# A wanted bulk modulus among crystals that contain cadmium

Question: which of 11 crystals that contain cadmium reaches a bulk modulus of 57 GPa, within 3 GPa? I answer it one calculation at a time, with MACE-MPA-0+D3(BJ) in MACE. From previous calculations, the candidates have the following volumes per atom:

| candidate | volume per atom (Å³) |
|---|---|
| Zn5CdTe2S4 (Cm) | 22.864 |
| Cd2GeSnO6 (R3) | 11.504 |
| CsCdP3O6 (R3) | 17.578 |
| Cd4HgTe5 (Imm2) | 35.145 |
| Mg3CdO4 (P-43m) | 12.928 |
| Zn3Cd2HgS6 (P3m1) | 22.381 |
| Zn2CdHgSeS3 (Pm) | 23.205 |
| Zn3Cd2HgTe6 (P3m1) | 31.809 |
| Zn3CdSe4 (P-43m) | 24.234 |
| MnCdSe2 (Cm) | 26.932 |
| CdHgS2 (Cm) | 25.718 |

I rely on a trend seen in earlier results for crystals that contain cadmium: a larger volume per atom usually means a lower bulk modulus.

First candidate: Cd2GeSnO6. Result: 163 GPa. That is above the target. Next is Zn3Cd2HgTe6, with a larger volume per atom of 31.809 Å³. Result: 46 GPa. Below target. The next choice is MnCdSe2, with a smaller volume per atom of 26.932 Å³, giving 44 GPa. Against expectation, MnCdSe2 ends up further from the target. Other things besides the volume per atom matter. I carry on. To bring the value up, the next pick had a smaller volume per atom. It was Zn3CdSe4, whose volume per atom was 24.234 Å³, and the result was 59 GPa. This crystal meets the target. Done after four runs.